**CdZnS2 (P-4m2): setting the minimum direct gap by strain along [100] under uniaxial stress**

Our goal here: a minimum direct gap of 1.28 eV for CdZnS2 (P-4m2), within 0.01 eV, by choosing the right strain along [100] under uniaxial stress. All runs are done with PBE in GPAW 26.7.0. Calculations are limited to this set: -4.5, -3, -1.5 and 0 %.

We start at 0 % and get 1.37 eV.

The first run, at the outermost setting, gave a value that is too high. With that, the search can only move in one direction. Next comes -1.5 %, with a result of 1.33 eV.

A linear estimate from the last two runs points to about -3.4 %. We take -3 %, the closest available setting, and get 1.28 eV.

This value is close enough to the target, and we stop after three runs.

For reference, here are all of the runs in the order they were carried out.

```
strain (%)  minimum direct gap (eV)
0                              1.37
-1.5                           1.33
-3                             1.28
```